Searching among crystals of space group Cm for a chosen minimum direct gap

Using SIESTA with PBE, we calculate the minimum direct gap of 11 crystals of space group Cm one at a time, until one reaches 0.67 eV within 0.07 eV. The table below summarizes the mean nearest-neighbour distance of each candidate, taken from earlier calculations.

```
candidate    mean nearest-neighbour distance (Å)
TaAl2SbO8                                   1.88
AlGa4InAs6                                  2.51
Zn3HgS4                                     2.40
AlGa4InN6                                   1.97
Al3Ga3In2N8                                 1.96
TaNbAl2O8                                   1.85
SiGe                                        2.41
AlGa4InP6                                   2.41
Pb3TeSeS                                    3.02
Cd2SeS                                      2.59
AlGa5P6                                     2.40
```

Among crystals of space group Cm, a larger mean nearest-neighbour distance has mostly gone together with a smaller minimum direct gap in earlier results. This helps us decide which candidate to try next. We begin with AlGa4InAs6, which gives 0.17 eV. Since the value is too low, the next candidate should have a smaller mean nearest-neighbour distance. We take Zn3HgS4, with 2.40 Å, which gives 1.25 eV. The result is above the target. We therefore choose a candidate with a larger mean nearest-neighbour distance, namely SiGe at 2.41 Å, and obtain 0.69 eV. With this, the target of 0.67 eV is met, and the search among the crystals ends.